To find the biaxial strain in the (010) plane at which Y3Sc2InN6 (Cm) has a mean nearest-neighbour distance of 2.2906 Å, within 0.0020 Å, a series of PET-OMat-S calculations was run in UPET. Only the settings -2.25, -1.5, -0.75 and 0 % were available for the runs.

Starting from 0 %, the first result is 2.3266 Å. At this point the result is too high. It is known that stretching a crystal usually moves its atoms apart. This points the search toward -1.5 %, where the value is 2.3047 Å. A straight line through the last two runs reaches the target at about -2.47 %. The nearest available setting is -2.25 %, which gives 2.2898 Å. This is within the tolerance of the target, so the search ends here.